## Pt4GeTe5 (R-3m): biaxial strain in the (11-20) plane required for a given volume per atom

Task: find the biaxial strain in the (11-20) plane at which the volume per atom of Pt4GeTe5 (R-3m) reaches 21.48 Å³, within 0.06 Å³. Calculations use r2SCAN in the unnamed plane-wave code. The available settings are limited to -2.4, -1.2, 0, +1.2 and +2.4 %, and no runs are possible in between.

A first run at 0 % gives a value of 22.01 Å³. The result so far is too high, and stretching a crystal usually gives it more volume. On that basis the search continues with -1.2 %, which returns 21.73 Å³. Fitting a straight line to the last two results puts the target near -2.3 %. A run at -2.4 %, the nearest available setting, yields 21.47 Å³. This agrees with the target within tolerance, which ends the search.